The task is to find, among 11 crystals of three elements, one with a band gap of 1.48 eV, within 0.10 eV. Candidates are calculated one by one with LDA in VASP. Before these calculations, the structures had been relaxed with r2SCAN.

Each candidate's mean atomic mass is already available. The table shows it:

```
candidate	structure	mean atomic mass (u)
LaPd2Ge2	I4/mmm	99.40
Si7SnC8	Pm	25.71
GaMo2C	P6_3/mmc	68.41
MgMoN2	P6_3/mmc	37.07
Ga5B2N7	R3m	33.45
BaWO4	I4_1/a	64.19
ZnIn2S4	Ama2	60.47
LaTa3O9	Pnma	63.52
TaAlCu	Imma	90.49
ZnSnO3	R-3	46.42
TlAuPd2	P4_2/mmc	153.55
```

Earlier work on crystals of three elements links mean atomic mass to band gap. A higher mean atomic mass mostly comes with a smaller band gap. The choice of candidates follows this.

We start with MgMoN2, which gives 0.74 eV.

The value falls short. A lower mean atomic mass should help, so Si7SnC8 (25.71 u) is next. It gives 1.48 eV.

This crystal is the one we were looking for. The search ends after two runs.